## The thickness of a film with (100) faces at which ZnGeN2 (Pna2_1) reaches a desired surface energy

This search asks which thickness of a film with (100) faces gives ZnGeN2 (Pna2_1) a surface energy of 1.525 J/m², to within 0.002 J/m². Each step is a PBE calculation in VASP. Only the settings 5.5, 8.3, 11 and 13.8 Å are available for calculation.

Starting at 8.3 Å, we get 1.498 J/m². That is too low, and one run does not show which way to go, so we try 13.8 Å. It gives 1.532 J/m². The target lies between the results at 8.3 Å and 13.8 Å, so we try 11 Å in between. It gives 1.526 J/m². That meets the target of 1.525 J/m² within the tolerance, so no further runs are needed.